This search targets a volume per atom of 10.15 Å³, within 0.03 Å³, for Hf2Ti2VN5 (I4/mmm). The variable is the pressure, and PET-OMat-S calculations in UPET supply each value. Runs are available at 0, 4, 8 and 16 GPa and at no other settings.

Starting at 0 GPa, we find 10.46 Å³. The search now has a value that is too high. Because pressure lowers the volume per atom, it turns to 4 GPa, and this run produces 10.30 Å³.

A linear estimate places the target at about 7.8 GPa. Taking the nearest available setting, 8 GPa, we obtain 10.15 Å³. The value now falls within the tolerance, which ends the search after three runs.